Matching a wanted elastic constant C33 across crystals of four elements

The task: find one of 14 crystals of four elements whose elastic constant C33 is 215.26 GPa, within 9.00 GPa. We calculate candidates one by one with PET-OMat-S in UPET.

Earlier calculations give the volume per atom of each candidate. The table lists them.

| candidate | structure | volume per atom (Å³) |
|---|---|---|
| NiAuPdSn | P3m1 | 18.6 |
| KLaSn2S6 | P4/mmm | 25.5 |
| Li2WSnS6 | R3 | 22.2 |
| YbNi2SiGe | I4mm | 15.2 |
| LiY3Cd2Pd2 | R-3m | 24.1 |
| ZnFe2Co4Si | R-3m | 11.3 |
| Zn3HgSeS3 | P3m1 | 22.7 |
| CoNi2PtSi8 | P4mm | 13.9 |
| Ti4AlCdC2 | P-6m2 | 14.6 |
| AlCuBrN | R3m | 17.2 |
| CrCuGe2O6 | R3 | 10.3 |
| Al5GaSb3As3 | P3m1 | 26.9 |
| V2GaNiN | P4/mmm | 11.7 |
| Al3CuAs2Te2 | P-4m2 | 25.7 |

The choice follows a trend from earlier results for crystals of four elements: a larger volume per atom mostly comes with a lower elastic constant C33.

1. The first candidate is LiY3Cd2Pd2. Its elastic constant C33 comes out as 48.54 GPa.
2. We need a higher value, so we move to a smaller volume per atom. Ti4AlCdC2 has 14.6 Å³ and gives 246.24 GPa.
3. The linear estimate gives a volume per atom of about 16.1 Å³. Of the crystals left, YbNi2SiGe lies nearest, at 15.2 Å³. We get 208.83 GPa.

That matches the target of 215.26 GPa, and we stop here after three runs.